### Tuning the lattice parameter a of Si3SnO8 (R3m) by pressure

We looked for the pressure at which the lattice parameter a of Si3SnO8 (R3m) comes to 5.4111 Å, allowing a tolerance of 0.0060 Å. Each run used rigid-ion Morse in LAMMPS 22 Jul 2025. Bear in mind that we can only look at 0, 2.5, 5 and 7.5 GPa, since those are the settings for which runs can be done here.

At 0 GPa, the starting point, the result is 5.4603 Å. The value so far is too high. Since pressure usually shortens the lattice parameters, the next setting to try is 5 GPa, which gives 5.3733 Å. From the last two runs, a linear estimate places the target at about 2.8 GPa. At 2.5 GPa, the closest available setting, the result is 5.4151 Å. This is within the tolerance of the target, so the search stops here after three runs.